Question: which share of Sb replaced by As brings the maximum atomic spin moment of MnSb (NiAs type) to 3.72 μB, within 0.01 μB? We use PBE calculations in CP2K 2026.2 to find out. The available settings are 0, 25, 50, 75 and 100 %. No other values can be used.

First we calculate at 100 %. This gives 3.63 μB.

Our first run took an end setting. The value came out too low. So we can only move in one direction. We try 75 % and get 3.73 μB.

That meets the target of 3.72 μB. No more runs are needed.

Between the runs, interpolation gives exactly 3.72 μB at about 77.5 %.